## Screening crystals of space group C2/m that contain oxygen for a chosen band gap

Task: find which of 8 crystals of space group C2/m that contain oxygen had a band gap of 0.773 eV, within 0.100 eV. The band gap was calculated with WC in SIESTA 5.4.2, one candidate at a time. Before these runs, the structures had been relaxed using PBE.

Known beforehand, the mean atomic mass of each candidate is listed below.

| candidate | mean atomic mass (u) |
|---|---|
| Sr2MgB2O6 | 28.8 |
| Lu2O3 | 79.6 |
| AlInCu2O4 | 41.6 |
| Al2O3 | 20.4 |
| In2O3 | 55.5 |
| Ga2O3 | 37.5 |
| Mg2As2O7 | 28.2 |
| ZrHfTi2O8 | 41.1 |

Among crystals of space group C2/m that contain oxygen, a higher mean atomic mass had mostly gone with a smaller band gap in earlier results. The search was steered by this.

1. A first calculation on Mg2As2O7 gave a band gap of 2.869 eV.
2. The last result was above the target. Next was In2O3, chosen for its higher mean atomic mass of 55.5 u, and it gave 0.545 eV.
3. To bring the value up toward the target, a lower mean atomic mass was tried: AlInCu2O4, at 41.6 u, which gave 0.788 eV.

AlInCu2O4 met the target with 0.788 eV, after three runs.